This part looks for a crystal among 12 crystals of four elements whose band gap is 1.134 eV, with a tolerance of 0.070 eV. Candidates are calculated one after the other with PBE+D3(BJ), using Quantum ESPRESSO. Before these calculations, the crystal structures were relaxed with PBE, which is another method.

The mean atomic mass of each candidate is already known and is listed in the table below.

```json
[
  {"candidate": "MgZnSn2O6 (R3)", "mean atomic mass (u)": 42},
  {"candidate": "AlGaInSb3 (P-4m2)", "mean atomic mass (u)": 96},
  {"candidate": "Bi4PIO4 (C2/m)", "mean atomic mass (u)": 106},
  {"candidate": "BaAl2SiPb (P3m1)", "mean atomic mass (u)": 85},
  {"candidate": "Ag2P2Te3S3 (Cm)", "mean atomic mass (u)": 76},
  {"candidate": "KZn4PO3 (P-6m2)", "mean atomic mass (u)": 42},
  {"candidate": "Ga5SbAs2P2 (R3m)", "mean atomic mass (u)": 68},
  {"candidate": "K4Ag2AsP (Amm2)", "mean atomic mass (u)": 60},
  {"candidate": "Al2BiAsO6 (Pm)", "mean atomic mass (u)": 43},
  {"candidate": "Ga5AsP3N (Cm)", "mean atomic mass (u)": 53},
  {"candidate": "GaInSbAs (Cm)", "mean atomic mass (u)": 95},
  {"candidate": "Al4In3As3P4 (R3m)", "mean atomic mass (u)": 57}
]
```

Among crystals of four elements, the band gap has mostly been found to decrease as the mean atomic mass becomes higher in earlier results, so this helped decide which candidate to try next. Starting with Ag2P2Te3S3, the band gap comes out as 0.624 eV. The value is too low. The next choice is therefore K4Ag2AsP, which has a lower mean atomic mass of 60 u, and its result is 1.182 eV. With this value inside the tolerance, this crystal is the one that was looked for.